Finding a target ionisation energy among films with (11-20) faces

Among 10 films with (11-20) faces, we look for one with an ionisation energy of 5.0 eV, within 0.1 eV. We calculate candidates one by one with PBEsol in GPAW. LDA supplies the relaxed structures on which these calculations rest. Previous calculations supply the band gap for all candidates, which the table shows.

| candidate | crystal structure | film | band gap (eV) |
|---|---|---|---|
| GaInSb2(11-20) | R3m | 8.9 Å | 0.726 |
| Al2AsP(11-20) | P3m1 | 5.9 Å | 1.063 |
| ZnCdO2(11-20) | R3m | 10.0 Å | 0.689 |
| Cd2TeS(11-20) | P3m1 | 6.5 Å | 1.796 |
| AlInSbP(11-20) | R3m | 4.2 Å | 1.743 |
| Ga2SbP(11-20) | R3m | 4.0 Å | 1.559 |
| LiZnSb(11-20) | P6_3mc | 8.7 Å | 0.645 |
| Na2YScF8(11-20) | – | 8 Å, Sc at the surface | 6.539 |
| CdPbTeSe(11-20) | R3m | 4.2 Å | 1.380 |
| GaAlP2(11-20) | P3m1 | 7.6 Å | 1.756 |

The choice follows a trend seen in earlier results for films with (11-20) faces. Those with a larger band gap mostly have a higher ionisation energy.

For Na2YScF8(11-20), our first candidate, the ionisation energy is 8.2 eV.

Since the value lies above the target, we move to a smaller band gap and take Ga2SbP(11-20), at 1.559 eV. It yields 5.1 eV.

After two runs, Ga2SbP(11-20) reaches 5.1 eV and meets the target.